Calculations with PET-OMat-S, run in UPET, are used to find the strain along [001] under uniaxial stress at which Mg2Si (antifluorite) has a volume per atom of 21.836 Å³ to within 0.040 Å³. Calculations are restricted to -1.5, 0, +1.5 and +3 %, with no values in between.

First run: 21.286 Å³ at -1.5 %. The value so far is too low. Since stretching a crystal usually gives it more volume, the next setting is 0 %, which gives 21.503 Å³. A linear estimate from the last two runs puts the target near +2.3 %. The closest setting available, +3 %, gives 21.912 Å³. The target lies between the results at 0 % and +3 %, so the next run is at +1.5 %, between them. It gives 21.703 Å³. No available setting gives 21.836 Å³ within the tolerance. The neighbouring settings +1.5 % and +3 % bracket it, and +3 % is the closer, with 21.912 Å³. On a straight line between them, the target is reached at about +2.5 %.